### Finding the shear strain between [100] and [001] that gives WSi2 (I4/mmm) the wanted mean nearest-neighbour distance

Question: which shear strain between [100] and [001] brings the mean nearest-neighbour distance of WSi2 (I4/mmm) to 2.574 Å, within 0.001 Å? We use r2SCAN calculations in VASP 6.6.1 to find out. The available settings are 0, +1.8, +3.6 and +5.4 %. No other values can be used.

We start at 0 %. The result is 2.589 Å.
The first setting was at the edge of the range. Its result is too high. The remaining settings all lie on one side of it. Next comes +3.6 %, which gives 2.581 Å.
A linear estimate from the last two runs gives about +6.8 %. The nearest setting available is +5.4 %. There we get 2.574 Å.
This is within the tolerance, so the search ends.